Mean nearest-neighbour distance of CoNiCu2 (P3m1) as a function of biaxial strain in the (0001) plane

The aim is to find the biaxial strain in the (0001) plane at which CoNiCu2 (P3m1) has a mean nearest-neighbour distance of 2.477 Å to within 0.002 Å. Each run is a PBE calculation in GPAW 26.7.0. Only -3, -2, -1 and 0 % can be used as settings for the runs.

Starting from 0 % gives 2.488 Å.

The current value is too high. It is known that stretching a crystal usually moves its atoms apart. Accordingly, -1 % comes next and yields 2.477 Å. With the result this close to 2.477 Å, within the tolerance, no further runs are needed. The search took two runs.